## Finding the biaxial strain in the (001) plane that gives K2S3 (Cmc2_1) a target density

This section determines the biaxial strain in the (001) plane for which K2S3 (Cmc2_1) attains a density of 2.166 g/cm³, to within 0.008 g/cm³, using WC calculations in SIESTA 5.4.2. It should be kept in mind that the runs are restricted to the settings -3, -1.5, 0, +1.5 and +3 %.

The first calculation, at -1.5 %, gives 2.247 g/cm³. So far the value is too high. Since stretching a crystal usually lowers its density, the next setting should lie on the side that corrects this, and +1.5 % was chosen. It gave 2.167 g/cm³. The value now agrees with the target of 2.166 g/cm³ within the tolerance, and the search is complete after two runs.